Screening crystals of space group Pm-3n by volume per atom

The question was which of 12 crystals of space group Pm-3n has a volume per atom of 21.71 Å³, within 0.70 Å³. I calculated the volume per atom one candidate at a time with PBEsol in the unnamed plane-wave code.

Each candidate's mean atomic mass was known in advance:

| candidate | mean atomic mass (u) |
|---|---|
| AlN | 20.5 |
| Ti3Pt | 84.7 |
| Tl | 204.4 |
| BN | 12.4 |
| Hf | 178.5 |
| K | 39.1 |
| Zn | 65.4 |
| Ni | 58.7 |
| GaAs | 72.3 |
| GaN | 41.9 |
| Ta | 180.9 |
| Nb3Au | 118.9 |

To choose, I relied on what earlier results show for crystals of space group Pm-3n: where the mean atomic mass is higher, the volume per atom is mostly larger too.

1. Starting with BN, I got a volume per atom of 7.19 Å³.
2. With the result too low, Zn came next because of its higher mean atomic mass (65.4 u). It gave 14.33 Å³.
3. A straight line through the last two results puts the target at a mean atomic mass of about 120.2 u. Of the candidates left, Nb3Au comes nearest (118.9 u), and it gave 17.32 Å³.
4. Going by a straight line through the last two results, a mean atomic mass of about 197.5 u should hit the target. That made Tl, with 204.4 u, the next choice, and it gave 29.05 Å³.
5. With the result too high, Hf came next because of its lower mean atomic mass (178.5 u). It gave 21.42 Å³.

That puts it within the tolerance, so I stopped the search with this crystal.